### Finding the right biaxial strain in its plane for a chosen film height in SnSe2 (single layer)

The task is to find the biaxial strain in its plane at which SnSe2 (single layer) has a film height of 3.14 Å, within 0.01 Å, using PBEsol calculations in VASP 6.6.1. The search is confined to 0, +1.5, +3 and +6 %, as these are the only settings at which runs can be made.

A first calculation is made at 0 %. It returns 3.18 Å.

With the first run at a limit of the range and its value too high, the remaining candidates all lie on one side. Trying +3 % next gives 3.10 Å.

Drawing a straight line through the last two results points to roughly +1.5 %. The closest setting on offer, +1.5 %, yields 3.14 Å.

That is within the tolerance, so the search ends after three runs.